### Finding a target longitudinal speed of sound among crystals of two elements

The question was which of 13 crystals of two elements comes to a longitudinal speed of sound of 3.00 km/s, within 0.20 km/s. I calculated the longitudinal speed of sound one candidate at a time with MACE-MPA-0 in MACE. The table below lists the mean nearest-neighbour distance of each candidate, taken from earlier calculations.

| candidate | structure | mean nearest-neighbour distance (Å) |
|---|---|---|
| Ni7Pd | P2/m | 2.4879 |
| SiGe | P-3m1 | 2.4027 |
| PdTe2 | Pa-3 | 2.7708 |
| TiC | zinc blende | 2.0404 |
| Fe3Co2 | I4/mmm | 2.4707 |
| Ga3Au | Amm2 | 2.7300 |
| Mg3Al | Cu3Au type | 3.0956 |
| NaSn3 | Cu3Au type | 3.3496 |
| Al2Ir | antifluorite | 2.5499 |
| HgO | zinc blende | 2.3000 |
| Ti4O | Pm-3m | 2.2231 |
| V7Fe | I4/mmm | 2.5469 |
| AlN | P6_3/mmc | 1.9016 |

Among crystals of two elements, a larger mean nearest-neighbour distance has mostly gone with a lower longitudinal speed of sound in earlier results, which helped decide which candidate to try.

I started with AlN, whose longitudinal speed of sound came out at 10.63 km/s. To bring the value down, the next candidate needed a larger mean nearest-neighbour distance, so I took Mg3Al (3.0956 Å), which gave 6.20 km/s. This was too high, which called for a larger mean nearest-neighbour distance. I chose NaSn3 at 3.3496 Å, and the result was 3.18 km/s. That matches 3.00 km/s, so this crystal is the one the search was after.